**Crystals of space group Cm: looking for a chosen maximum zone-centre phonon frequency without LO shift**

Here the task is to find, among 9 crystals of space group Cm, a crystal whose maximum zone-centre phonon frequency without LO shift is 435.34 cm⁻¹, with a tolerance of 20.00 cm⁻¹. Each candidate is calculated separately with PET-MAD-S 1.6, running UPET. The table below lists the mean atomic mass of each candidate, which is already known.

```
candidate    mean atomic mass (u)
AlGa2BN4                     29.2
NbW3Si6Ge2                   79.8
Al2Ga3InN6                   38.5
Al6GaAs6P                    50.9
YSc4Al2InN8                  34.3
In6Sb5As                    114.4
In8SbAsP6                    81.3
Ga4Se2SI                     74.5
Ta5NbN6                      90.1
```

I rely on a pattern seen earlier for crystals of space group Cm: those with a higher mean atomic mass mostly show a lower maximum zone-centre phonon frequency without LO shift. To begin, I calculate YSc4Al2InN8 and obtain a maximum zone-centre phonon frequency without LO shift of 674.52 cm⁻¹. Since the value lies above the target, I choose a crystal with a higher mean atomic mass. This is Ga4Se2SI (74.5 u), which gives 358.24 cm⁻¹. Since the value lies below the target, I choose a crystal with a lower mean atomic mass. This is Al6GaAs6P (50.9 u), which gives 421.40 cm⁻¹. That is within the tolerance, so this is the crystal I was looking for.